**Hf3SnO8 (Amm2): strain along [001] under uniaxial stress required for a target uniaxial stress**

The strain along [001] under uniaxial stress is sought at which Hf3SnO8 (Amm2) has a uniaxial stress of 3.1 GPa, within 0.3 GPa, using calculations with PET-OMat-S in UPET 0.3.1. No settings other than -1.5, -0.75, +0.75 and +1.5 % were accessible to the calculations.

The first run, at +0.75 %, gives 1.6 GPa.

The result is too low, and because more stretching needs more tensile stress, the search moves to +1.5 %, where the value is 3.1 GPa.

This lies within the tolerance, and the search ends after two runs.